**Value of strain along [001] under uniaxial stress giving a required minimum direct gap for YNbO4 (P2_1/c)**

The minimum direct gap of YNbO4 (P2_1/c) is to reach 2.208 eV, within 0.007 eV, by choice of the strain along [001] under uniaxial stress. Runs use PBE in VASP 6.6.1. No settings other than -2.4, -1.2, 0, +1.2 and +2.4 % are available for runs.

The search starts at −2.4 %, with a result of 2.244 eV. The result of the first run, made at an end of the range, is too high. Only settings on one side are left, and −1.2 % comes next, giving 2.205 eV. The result is within the tolerance, and the search stops.